Among 15 crystals that contain bismuth, we look for one with a mean nearest-neighbour distance of 2.669 Å ± 0.050 Å. Candidates are calculated one by one with PBE in VASP.

The mean atomic mass of each candidate is already known:

```
candidate           mean atomic mass (u)
CuBiCl4 (R-3m)                     69.05
Ga2InBiAs2 (P3m1)                 102.18
Al8Bi4As3P (R3m)                   81.72
NbSi2BiO8 (I-4m2)                  40.50
InBiO2 (P4mm)                      88.95
KBiO2 (P6_3/mmc)                   70.02
Ag3BiS3 (R3c)                      89.82
Cd3Bi2 (Pn-3m)                    151.04
BaNaSnBiO6 (F-43m)                 58.40
Bi4Sb4Te3Se3 (Cm)                 138.76
Sr7CaIn2Bi2 (Fmm2)                108.42
Ge2BiSbTe2Se3 (Cm)                107.57
Bi4P (I4/mmm)                     173.38
In2Bi (P6/mmm)                    146.21
Ba3Mg2Bi3 (P-4m2)                 135.94
```

Earlier results for crystals that contain bismuth show that those with a higher mean atomic mass mostly have a larger mean nearest-neighbour distance. This guides the choice.

The search starts with Sr7CaIn2Bi2, which gives 3.401 Å.

The value exceeds the target, so the choice moves to a lower mean atomic mass. BaNaSnBiO6 (58.40 u) gives 2.261 Å.

The last two results give a linear estimate of about 76.30 u for the mean atomic mass. Among the rest, Al8Bi4As3P (81.72 u) is nearest. It gives 2.536 Å.

Drawing a straight line through the last two results gives a mean atomic mass of about 93.00 u. The closest remaining crystal is Ag3BiS3, at 89.82 u, with 2.464 Å.

Ag3BiS3 does not follow the guide, as its result moved away from the target. So more than mean atomic mass matters, and the search continues. To raise the result, the next crystal has a higher mean atomic mass: Ge2BiSbTe2Se3, 107.57 u, giving 2.687 Å.

With this result the target 2.669 Å is met, and this crystal is the answer.